Finding the biaxial strain in the (0001) plane that gives SnSeS (P3m1) a chosen volume per atom

The aim is to find the biaxial strain in the (0001) plane at which SnSeS (P3m1) has a volume per atom of 24.41 Å³, to within 0.02 Å³. Each trial setting is calculated with r2SCAN+D3(BJ) using VASP. Runs are available at -0.5, 0, +0.5 and +1 % and at no other settings.

The first run, at 0 %, gives 24.55 Å³.

The value obtained so far is too high. Since stretching a crystal usually gives it more volume, the next run uses -0.5 %, which gives 24.40 Å³.

With this result inside the tolerance, we stop after two runs.